### Searching crystals that contain niobium for a target density of states near the Fermi level

Which of 11 crystals that contain niobium has a density of states near the Fermi level of 0.22 states/eV per atom, to within 0.03 states/eV per atom? We calculate the density of states near the Fermi level one candidate at a time with HSE06 in VASP. Before these calculations, all structures had been relaxed with r2SCAN. Each candidate's mean atomic mass is available in advance, as listed below.

```
candidate                  mean atomic mass (u)
ZrNbWC3 (P3m1)                               67
BaNbO3 (cubic perovskite)                    56
Nb4CN3 (Cmmm)                                53
Nb6InSn (Pm-3)                               99
NbCo2Pt (Heusler)                           101
Ba2TiNbO6 (Fm-3m)                            51
TaNbRh6 (P4/mmm)                            111
NbS (rock salt)                              62
NbB2 (P6/mmm)                                38
NbB2 (R-3m)                                  38
NbAl3 (I4/mmm)                               43
```

Among crystals that contain niobium, a higher mean atomic mass has in earlier results mostly gone with a higher density of states near the Fermi level, and we use this to pick the next candidate. Our first choice is NbAl3, with a result of 0.09 states/eV per atom. Since the value is too low, we move to BaNbO3, which has a higher mean atomic mass (56 u). The result is 0.21 states/eV per atom. This is the crystal we were after, which ends the search after two runs.